You wanted to know what strain along [001] under uniaxial stress brings the minimum direct gap of Li2TaNbO6 (C2) to 3.78 eV, give or take 0.01 eV. I ran PBEsol calculations in VASP to find out. We can run at -1, -0.5, 0, +0.5 and +1 %, but not at anything in between or beyond those.

The first run, at 0 %, gave 3.82 eV. That is above the target. To see which way the value moves, a second run was needed, and at -0.5 % it gave 3.78 eV. That falls within the tolerance, so no further runs were needed.